For HfV2H4 (I4_1/a), the density depends on the biaxial strain in the (001) plane. The aim is a density of 8.448 g/cm³, within 0.005 g/cm³. We calculate it with r2SCAN in VASP. Calculations are available only at the following settings: -1.5, -1, -0.5 and 0 %.

The first setting is 0 %. It gives 8.346 g/cm³. So far the result is too low. It is known that stretching a crystal usually lowers its density. The search therefore moves to -0.5 %. The value there is 8.383 g/cm³.

On a linear estimate, the target lies at about -1.38 %. The nearest setting we can use is -1.5 %. There the value is 8.451 g/cm³. This lies within the tolerance of the target, so the search ends.

The following table summarises the runs. The order is that in which they were carried out.

| strain (%) | density (g/cm³) |
|---|---|
| 0 | 8.346 |
| -0.5 | 8.383 |
| -1.5 | 8.451 |